Uniaxial stress of BiSb3Te5Se (R3m) as a function of strain along [001] under uniaxial stress

The goal is a uniaxial stress of 0.25 GPa for BiSb3Te5Se (R3m), within 0.06 GPa. The setting varied is the strain along [001] under uniaxial stress. Calculations use PBE+D3(BJ) in the unnamed plane-wave code. Runs are possible only at the following settings: -1.5, -0.75, +0.75 and +1.5 %.

A first calculation is made at -1.5 %. It returns -0.61 GPa. The value so far is too low. Since more stretching needs more tensile stress, the next setting is taken from the side this points to. That setting is -0.75 %. It gives -0.31 GPa. A linear estimate from the last two runs puts the target near +0.65 %. The closest setting that can be used is +0.75 %. It gives 0.26 GPa. The result is close enough to the target. The search finishes after three runs.